## The strain normal to the plane of MgSc2C2 (P-6m2) as a function of biaxial strain in the (0001) plane

We want to find the biaxial strain in the (0001) plane at which the strain normal to the plane of MgSc2C2 (P-6m2) comes to -0.106 %, to within 0.020 %, and use PBE calculations in Quantum ESPRESSO for this purpose. We cannot choose the setting freely, because runs are possible only at -1, -0.5, +0.5 and +1 %.

The first run, at -1 %, gives 0.267 %. Our current result is too high. We know from physics that a crystal that is stretched in a plane usually gets thinner across it. This points to -0.5 % as the next setting, and the calculation gives 0.132 %. The linear estimate from the last two runs is about +0.38 %. The nearest available setting is +0.5 %, and there the value is -0.114 %. At +0.5 % the result is -0.114 %, which meets the target of -0.106 % after three runs.